Goal for Si (C2/m): find the biaxial strain in the (010) plane at which its maximum zone-centre phonon frequency without LO shift reaches 514.39 cm⁻¹, within 2.00 cm⁻¹. We calculate this with HSE06 in the unnamed code. The available settings are limited to 0, +1.2, +2.4 and +3.6 %, and the answer must be sought among these.

Run 1 at +2.4 % gives 526.77 cm⁻¹.

Too high so far. To see which direction helps, a second run at +3.6 %: 514.09 cm⁻¹. That is within the tolerance, so the search stops here after two runs.